A search among crystals of the NiAs type for a given lattice parameter a

The task is to find, among 12 crystals of the NiAs type, a crystal with a lattice parameter a of 2.821 Å, within 0.050 Å. Candidates are calculated one at a time with PET-MAD-S 1.6 in UPET 0.3.1. The table below gives the known mean atomic mass of each candidate.

| candidate | mean atomic mass (u) |
|---|---|
| PdSn | 112.56 |
| AlAs | 50.95 |
| PdSb | 114.09 |
| PtSb | 158.42 |
| WN | 98.92 |
| AlN | 20.49 |
| BAs | 42.87 |
| YN | 51.46 |
| LiAg | 57.41 |
| CdS | 72.23 |
| NiSb | 90.23 |
| MoN | 54.98 |

As a guide, earlier data on crystals of the NiAs type show that the lattice parameter a is mostly larger for those whose mean atomic mass is higher. The first candidate is PdSn, with a calculated lattice parameter a of 4.084 Å. Too high. Moving to a lower mean atomic mass, the next candidate is AlN (20.49 u), with a result of 2.823 Å. The result agrees with the target of 2.821 Å within the tolerance. The search ends with this crystal.